Here we search among 11 crystals of space group R3m for a maximum zone-centre phonon frequency without LO shift of 340 cm⁻¹. A result within 20 cm⁻¹ counts as a match. We calculate the candidates one after another with PBE in the unnamed code. The following table gives one value per candidate: its bulk modulus, as found in earlier calculations.

| candidate | bulk modulus (GPa) |
|---|---|
| YSc3AlN5 | 193.26 |
| MgHgTeSe | 37.56 |
| In2AsP | 53.51 |
| ZnPbSeS | 40.09 |
| Al2Ga2SbAs3 | 58.61 |
| TiZnSeC | 54.16 |
| Ti4SeS7 | 43.49 |
| RbLuSO | 57.55 |
| ZnHg3Se3S | 47.34 |
| TiTa2NbC4 | 297.42 |
| AlAgSeS | 47.37 |

Let us use what is already known about crystals of space group R3m. For these crystals, earlier results show that a higher bulk modulus mostly comes with a higher maximum zone-centre phonon frequency without LO shift, and this helps us decide which candidate to try. To begin, we calculate In2AsP and obtain a maximum zone-centre phonon frequency without LO shift of 289 cm⁻¹. Too low. So the next pick has a higher bulk modulus. Al2Ga2SbAs3, with 58.61 GPa, gives 352 cm⁻¹. Because this result is within the tolerance, this crystal is the one we were looking for.